**Dependence of the volume per atom of Ge4Se3S (Pm) on the share of Se replaced by Te**

At what share of Se replaced by Te does the volume per atom of Ge4Se3S (Pm) come to 27.0 Å³, within 0.2 Å³? To find out, calculations were run with rVV10 in the unnamed code. Calculations are available only at the settings 0, 33.3, 66.7 and 100 %.

At 33.3 %, the first calculation yields 25.7 Å³. This is too low. A single run does not show which way the setting should move, so a second run is made at 0 %. It gives 24.3 Å³.

A straight line through the last two runs reaches the target at about 64 %. The nearest available setting is 66.7 %, which gives 27.0 Å³. Since this value is within the tolerance of the target value, no further runs are needed.